The aim here is to find the biaxial strain in the (001) plane at which the c-axis lattice thermal conductivity at 300 K of LiGeBO4 (I-4) equals 22 W/(m K) to within 1 W/(m K). The calculations use PBEsol as implemented in VASP 6.6.1. Calculations are available only at -0.8, 0, +0.8 and +1.6 %.

The search starts at +1.6 %, where the result is 15 W/(m K). A value that is too low at the extreme setting of the range leaves only one direction open. The search continued with +0.8 % and obtained 17 W/(m K). From a linear estimate through the last two points, the target lies at about -1.20 %. The next run therefore uses -0.8 % and gives 22 W/(m K). This satisfies the tolerance around the target 22 W/(m K), and the search concludes after three runs.